We have 10 crystals of space group Cm and want one with an electronic permittivity of 5.467, give or take 0.200. Each candidate gets its own r2SCAN calculation in the unnamed plane-wave code. Each candidate's minimum direct gap comes from earlier calculations and appears in the table below.

| candidate | minimum direct gap (eV) |
|---|---|
| Sc2SiSnO7 | 4.835 |
| ZrHfTi2O8 | 3.858 |
| Sc2GeSnO7 | 4.376 |
| Sc3AlBN5 | 1.594 |
| Y2ScInN4 | 1.711 |
| InAlN2 | 1.619 |
| YAl2InO6 | 3.452 |
| Al2Ga2AsP3 | 1.986 |
| NbAl2SbO8 | 3.970 |
| CaMg2ZnCd2S6 | 2.643 |

The search draws on a trend in earlier results for crystals of space group Cm. Those with a larger minimum direct gap mostly show a lower electronic permittivity.

1. Sc2SiSnO7 goes first, with an electronic permittivity of 3.483.
2. The result falls short. The next candidate, YAl2InO6, has a smaller minimum direct gap of 3.452 eV and yields 3.698.
3. That is too low, so we pick a crystal with a smaller minimum direct gap: CaMg2ZnCd2S6, with 2.643 eV. It gives 4.479.
4. A straight line through the last two results puts the target at a minimum direct gap of about 1.620 eV. Of the remaining candidates, InAlN2 comes nearest with 1.619 eV, and it gives 5.563.

This is the crystal the search is after, found after four runs.